# ScGa2InO6 (R3): biaxial strain in the (0001) plane required for a target density

Question: at which biaxial strain in the (0001) plane does the density of ScGa2InO6 (R3) reach 6.165 g/cm³, within 0.005 g/cm³? Answered by calculations with PET-OMAD-S in UPET. Settings that can be run are limited to -1.5, -1, -0.5 and 0 %.

Initial setting 0 %. Result: 6.064 g/cm³.

Value too low at this point. Because stretching a crystal usually lowers its density, the correction points toward −1 %. Run at −1 %: 6.129 g/cm³.

A straight line through the last two runs reaches the target at about −1.55 %. Nearest available setting −1.5 %: 6.162 g/cm³.

The target was 6.165 g/cm³, and this result is within tolerance. Done.